At what biaxial strain in the (110) plane does the density of SnPb4Se2S3 (I4/mmm) reach 7.046 g/cm³, to within 0.030 g/cm³? In this example we answer that question with MACE-MPA-0 calculations in MACE. Each calculation has to use one of the settings listed here: 0, +1.2, +2.4 and +3.6 %.

Our first calculation is at +2.4 %. The result is 6.823 g/cm³. So far the value is too low. Since stretching a crystal usually lowers its density, the next setting to try is 0 %, which gives 7.104 g/cm³. Since the target falls between the values at 0 % and +2.4 %, the next run is at +1.2 %, in between. This gives 6.962 g/cm³. The search stops here without a setting that works. For 0 % and +1.2 %, which sit side by side among the available settings, the results lie either side of 7.046 g/cm³ but both fall outside the tolerance. The better of the two is 0 %, at 7.104 g/cm³. A straight line between them crosses the target at about +0.5 %.